Among 11 films that contain barium, the goal is an ionisation energy of 6.787 eV, within 0.100 eV. Candidates are calculated individually with PBEsol using VASP 6.6.1.

Earlier calculations give the band gap for every candidate, listed below.

| candidate | crystal structure | film | band gap (eV) |
|---|---|---|---|
| Ba2YNbO6(110) | Fm-3m | 6.0 Å | 2.4 |
| BaSrZr2O6(100) | I-42m | 5.8 Å | 3.7 |
| BaMgC2O6(11-20) | R-3m | 7.5 Å | 3.8 |
| BaZnAsF(100) | P4/nmm | 8.4 Å | 1.0 |
| BaCd2Sb2(10-11) | – | 7 Å, Ba at the surface | 0.6 |
| BaCl2(001) | Pnma | 9.4 Å | 5.3 |
| Ba3GaN3(0001) | P6_3/m | 11.4 Å | 0.6 |
| Ba2PCl(11-20) | R-3m | 9.2 Å | 1.2 |
| BaSnS2(010) | P2_1/c | 18.0 Å | 1.7 |
| BaSrZrTiO6(100) | I-4 | 11.4 Å | 2.8 |
| Ba2TlPCl2(11-20) | P-6m2 | 4.4 Å | 0.4 |

To choose the next candidate, it helps that for films that contain barium a larger band gap has mostly gone with a higher ionisation energy in earlier results.

For the first calculation I took BaZnAsF(100). The result is 3.618 eV. This is too low. Going to a larger band gap leads to BaMgC2O6(11-20), at 3.8 eV, which gives 6.513 eV. Since the result is too low, I moved to a crystal with a larger band gap, namely BaCl2(001) (5.3 eV), which gives 6.854 eV. With this result the crystal counts as a match for 6.787 eV, and no further candidates need to be checked.